Among 10 sheets that contain zinc, a crystal with an ionisation energy of 6.9 eV ± 0.1 eV is sought. Candidates are calculated one after another using VASP 6.6.1 at the PBEsol level.

Values of mean nearest-neighbour distance from earlier calculations are given for all candidates in the following table.

<table>
<tr><th>candidate</th><th>mean nearest-neighbour distance (Å)</th></tr>
<tr><td>Zn3CdBr8</td><td>2.63</td></tr>
<tr><td>ZnPbCl6</td><td>2.46</td></tr>
<tr><td>ZnSnCl6</td><td>2.45</td></tr>
<tr><td>ZnBr2</td><td>2.60</td></tr>
<tr><td>ZnTe</td><td>2.69</td></tr>
<tr><td>Zn3NiBr8</td><td>2.55</td></tr>
<tr><td>ZnBiSbTe4</td><td>2.94</td></tr>
<tr><td>ZnCdF4</td><td>2.08</td></tr>
<tr><td>ZnSnI6</td><td>2.82</td></tr>
<tr><td>Zn3Si2PbCl18</td><td>2.31</td></tr>
</table>

Among sheets that contain zinc, a larger mean nearest-neighbour distance has mostly been found together with a lower ionisation energy in earlier results, and the search is guided accordingly.

Zn3Si2PbCl18 was calculated first and yielded 7.6 eV.

Since the value was above the target, ZnSnCl6 was tried next, with a larger mean nearest-neighbour distance of 2.45 Å. The result was 7.9 eV.

The value obtained for ZnSnCl6 runs counter to the rule of thumb, indicating that the mean nearest-neighbour distance is not all that matters. The search is therefore continued. To bring the value down, the search moved to a larger mean nearest-neighbour distance: Zn3CdBr8, with 2.63 Å, gave 7.0 eV.

The result lies within the tolerance, and the crystal is taken as the one that was looked for.